We calculate the formation energy of 10 crystals that contain tantalum one by one with WC in SIESTA until one lands within 0.10 eV/atom of −2.62 eV/atom. The table below lists the volume per atom of each candidate from earlier calculations.

| candidate | volume per atom (Å³) |
|---|---|
| LiTaO3 (R-3c) | 10.6 |
| LuTaO4 (C2/c) | 11.7 |
| K2TaNbO6 (P4/mmm) | 12.7 |
| TaNb3Ge4Sn2Sb2 (I4mm) | 19.1 |
| Ta2S5 (I4/mmm) | 33.5 |
| HfTaNbN3 (P3m1) | 10.9 |
| TaV2 (cubic Laves) | 14.7 |
| MgTa2Au (Pmmm) | 17.5 |
| ZrTaSi2 (P2_1/m) | 16.2 |
| ScTaPb2O6 (Fm-3m) | 13.3 |

For crystals that contain tantalum, earlier results link a larger volume per atom to a higher formation energy in most cases, and the search follows this trend.

The first candidate is K2TaNbO6, with a formation energy of −2.79 eV/atom. That is too low, so the next candidate has a larger volume per atom: ScTaPb2O6, at 13.3 Å³. It gives −2.60 eV/atom. The result lies within the tolerance, so this is the crystal we look for, found after two runs.